# VN (NiAs type): strain normal to the plane against biaxial strain in the (0001) plane

For VN (NiAs type), the strain normal to the plane depends on the biaxial strain in the (0001) plane. This search finds the biaxial strain in the (0001) plane that gives a strain normal to the plane of -0.29 %, within 0.03 %. The calculations are done with GFN1-xTB in tblite. Only the settings -1, -0.5, +0.5 and +1 % are available for runs.

Run one uses -1 %. It yields 0.28 %.

The current value is too high. It is known that a crystal that is stretched in a plane usually gets thinner across it. The search therefore moves to +0.5 %, which gives -0.17 %.

A straight line through the last two runs reaches the target at about +0.90 %. The nearest available setting is +1 %. The run at +1 % gives -0.29 %.

The target of -0.29 % is reached within the tolerance. The search stops after three runs.